# Searching crystals that contain zirconium for a target formation energy

The question here is which of the 11 crystals that contain zirconium comes to a formation energy of -2.0764 eV/atom, to within 0.1000 eV/atom. Calculations are done one candidate at a time, with LDA in GPAW 26.7.0. The mean atomic mass of each candidate is already known and is listed below.

| candidate | mean atomic mass (u) |
|---|---|
| Zr10SiSb6As (P-31m) | 96.99 |
| ZrSe2 (P4_2/nmc) | 83.06 |
| ZrTiO4 (Pmmn) | 33.85 |
| ZrSn2Pb3O9 (P4/mmm) | 72.95 |
| Ba2ZrTiO6 (Fm-3m) | 50.97 |
| ZrNbN2 (I4_1/amd) | 53.04 |
| Zr3GeO8 (Pmm2) | 39.52 |
| SrZrO3 (Amm2) | 45.37 |
| Ba4ZrSnO8 (C2/m) | 63.37 |
| ZrHfSi2O8 (I-4m2) | 37.82 |
| ZrClF (P6_3/mmc) | 48.56 |

Among crystals that contain zirconium, a higher mean atomic mass has mostly gone with a higher formation energy in earlier results. The search used this as a guide. ZrNbN2 is calculated first and gives -1.8147 eV/atom. The value is above the target, so ZrClF is chosen for its lower mean atomic mass of 48.56 u. Its result is -2.0845 eV/atom. As this is close enough to the target of -2.0764 eV/atom, no further crystals were examined.